Calculations with r2SCAN+rVV10 in the unnamed code were made, one candidate at a time, to find which of 8 crystals that contain phosphorus had a band gap of 1.2 eV within 0.3 eV. Each candidate's mean nearest-neighbour distance, known from previous calculations, is shown in the table below.

```
candidate  structure  mean nearest-neighbour distance (Å)
PH5C4SO4         P-1                                1.255
InPO4       I4_1/amd                                1.651
YPO4        I4_1/amd                                1.667
LuPO4       I4_1/amd                                1.657
GaP        rock salt                                2.552
GaIn6P7           R3                                2.479
ScPO4       I4_1/amd                                1.638
BaPbPCl         Pmm2                                2.938
```

Earlier results for crystals that contain phosphorus showed that those with a larger mean nearest-neighbour distance mostly had a smaller band gap. This guided the choice of candidates.

1. LuPO4 came first and gave a band gap of 6.9 eV.
2. Too high, so the search moved to a larger mean nearest-neighbour distance, choosing BaPbPCl at 2.938 Å. It gave 0.0 eV.
3. From the last two results, a linear estimate placed the target near a mean nearest-neighbour distance of 2.715 Å. The candidate closest to this, GaP with 2.552 Å, gave 0.0 eV.
4. Since the value fell short of the target, GaIn6P7, with its smaller mean nearest-neighbour distance of 2.479 Å, was taken next, giving 1.2 eV.

Its result matched 1.2 eV within the tolerance, which made it the crystal looked for.